The aim is to find the share of Pb replaced by Sn at which FePdPb4 (I422) has a formation energy of −0.046 eV/atom (tolerance 0.010 eV/atom). Calculations were run with PBEsol in the unnamed code. The available settings are limited to 0, 25, 50, 75 and 100 %.

A first calculation at 0 % returns 0.069 eV/atom. The first run used a setting at one end of the available range, and its value was too high. Only settings on one side therefore remain, and the next is 25 %, which gives 0.015 eV/atom. From a linear estimate the target should lie at roughly 53 %. The run is made at 50 %, the closest available setting, and returns −0.045 eV/atom. The value is accepted, being within the tolerance, and the search ends.